The question was which biaxial strain in the (010) plane brings the minimum direct gap of Na2CO3 (C2/m) to 5.44 eV, give or take 0.01 eV. I answered it with HSE06@PBE runs in GPAW. The structures were relaxed with PBE before these calculations. Keep in mind that the settings are limited to 0, +1, +2 and +3 %.

The first run, at 0 %, gave 5.71 eV. The first run used a setting at one end of the range, and its value was too high. So only settings on one side are left. Next I tried +2 %. It gives 5.52 eV. A straight line through the last two runs reaches the target at about +2.8 %. The nearest available setting is +3 %. It gave 5.44 eV. This lies within the tolerance of the target. The search took three runs.

For reference, this is the full list of runs in the order they were done.

| strain (%) | minimum direct gap (eV) |
|---|---|
| 0 | 5.71 |
| 2 | 5.52 |
| 3 | 5.44 |